# Crystals of two elements screened by effective hole mass

Of 10 crystals of two elements, one with an effective hole mass of 0.35 mₑ, within 0.02 mₑ, is sought. Each candidate is calculated in turn with PBEsol+D3(BJ) in PySCF. The geometries used here come from a relaxation with PBEsol.

The table lists the band gap of each candidate as obtained in earlier calculations.

| candidate | structure | band gap (eV) |
|---|---|---|
| AlN | wurtzite | 4.19 |
| GaP | zinc blende | 1.47 |
| ZnO | zinc blende | 0.48 |
| GaN | zinc blende | 1.64 |
| Li2Te | antifluorite | 2.90 |
| ZnSe | zinc blende | 1.13 |
| ZnS | zinc blende | 1.99 |
| SiC | zinc blende | 1.27 |
| KH | rock salt | 3.11 |
| GaAs | zinc blende | 0.34 |

The choice is guided by earlier results for crystals of two elements, in which those with a larger band gap mostly also have a larger effective hole mass.

Run 1, ZnSe: 0.20 mₑ.

Too low, so a crystal with a larger band gap is next: GaN, with band gap 1.64 eV. It gives 0.34 mₑ.

This crystal is the one sought, and the search ends.